## Which of the crystals that contain tellurium has the wanted band gap

Among 11 crystals that contain tellurium, we look for one with a band gap of 2.1 eV, to within 0.1 eV. Each candidate is calculated in turn with G0W0@PBE, using VASP. For the structures themselves we relied on a previous relaxation with r2SCAN. For every candidate we already have the mean atomic mass, and the table gives it.

| candidate | structure | mean atomic mass (u) |
|---|---|---|
| Zr2TeS3 | C2 | 67.70 |
| Zn3CdTe2Se2 | Pm | 90.21 |
| ZrSnTeS3 | P1 | 72.29 |
| Li2HfTeO6 | R3 | 41.60 |
| Ba2MgTeO6 | Fm-3m | 52.26 |
| La2BeSb2Te | P-6m2 | 109.66 |
| BaTiTe3 | P3m1 | 113.60 |
| Sn4TeSeS6 | C2 | 72.81 |
| HgPbTe2 | P3m1 | 165.75 |
| LiInTe2 | I-42d | 94.24 |
| ZnTe | zinc blende | 96.49 |

Among crystals that contain tellurium, a higher mean atomic mass has mostly gone with a smaller band gap in earlier results. We use this to decide which candidate to try. Our first choice is LiInTe2. The result is 2.3 eV. That is too high, so we turn to a crystal with a higher mean atomic mass: La2BeSb2Te, whose mean atomic mass is 109.66 u. It gives 1.2 eV. The straight line through the two most recent results meets the target at a mean atomic mass near 97.04 u. So ZnTe is next, at 96.49 u, and it gives 2.1 eV. The search is complete after three runs, since this crystal meets the requirement.